Here the task is to tune the biaxial strain in the (001) plane until the volume per atom of ZnSe (zinc blende) is 22.03 Å³, within 0.04 Å³. The runs are done with PBEsol in VASP. Keep in mind that runs exist for -2, -1, 0, +1 and +2 % only.

We start at 0 % and get 22.40 Å³. The current value is too high. We know that stretching a crystal usually gives it more volume. That points to -1 % as the next setting, and it gives 22.22 Å³. A straight line through the last two runs reaches the target at about -2.1 %. The nearest available setting is -2 %, which gives 22.03 Å³. This is within the tolerance, so the search ends here.